To find the share of Sn replaced by Ge at which MgZnSn2O6 (R3) attains a band gap of 2.14 eV, within 0.05 eV, we performed a series of PBEsol calculations with SIESTA. Structural relaxation had been carried out separately with PBE before the properties were computed. Since runs are possible only at 0, 25, 50, 75 and 100 %, the answer is restricted to these values.

We began at 100 %, where the calculation yields 2.66 eV. With the first run at the edge of the range giving too high a value, the search could continue in one direction only, and the run at 50 % then gave 2.11 eV. This is close enough to the target of 2.14 eV to fall within the tolerance, which ended the search. An interpolation between the calculated points places the exact value of 2.14 eV at approximately 52.7 %.